Among 12 crystals that contain aluminium, I looked for one with a minimum direct gap of 2.6 eV to within 0.2 eV, running r2SCAN in GPAW 26.7.0 on one candidate after the other. Here is the mean nearest-neighbour distance of each candidate, taken from earlier calculations:

| candidate | structure | mean nearest-neighbour distance (Å) |
|---|---|---|
| Al3Ga5As8 | Cm | 2.456 |
| AlAgS2 | I-42d | 2.338 |
| AlGaSe2 | I4/mcm | 2.578 |
| YAlAs2 | P3m1 | 2.542 |
| Al2InSbP2 | I-4m2 | 2.479 |
| ScAl3N4 | P3m1 | 1.915 |
| AlGa4InAs6 | P3m1 | 2.476 |
| AlIn2SbP2 | I-4m2 | 2.533 |
| TiAlCN | P3m1 | 2.005 |
| AlN | NiAs type | 2.038 |
| ScAlAs2 | P-4m2 | 2.521 |
| LuYAl2O6 | R3 | 1.999 |

Earlier results for crystals that contain aluminium show that those with a larger mean nearest-neighbour distance mostly have a smaller minimum direct gap. That guides the choice of the next candidate.

First up is LuYAl2O6. Its minimum direct gap comes out at 5.0 eV. To bring the value down, the next candidate has a larger mean nearest-neighbour distance: AlAgS2 (2.338 Å). The result is 2.5 eV. That is within the tolerance, so this crystal is the one being looked for.